We have 10 crystals of space group R-3m and want the one whose elastic constant C33 is 402 GPa, give or take 4 GPa. Each candidate is calculated separately with PBE+D3 in CP2K.

Here are the volumes per atom of the candidates, taken from calculations done before:

```
candidate   volume per atom (Å³)
CsRbCl2                   41.921
LiSbS2                    20.332
LiSbSe2                   23.106
Al2TeSe2                  23.624
BP                        11.617
LiSbTe2                   28.182
NaAgF2                    14.076
Lu2BiAs                   25.981
Sr2Zn4InTl                23.282
CsRbBr2                   48.111
```

Looking at earlier results for crystals of space group R-3m, the ones with a larger volume per atom mostly show a lower elastic constant C33, so the volume per atom serves as a guide in the choice.

1. I started with CsRbCl2, which gives 18 GPa.
2. Too low. A smaller volume per atom should help, so BP is next, with a volume per atom of 11.617 Å³, and it gives 402 GPa.

So this crystal is the one, found after two runs.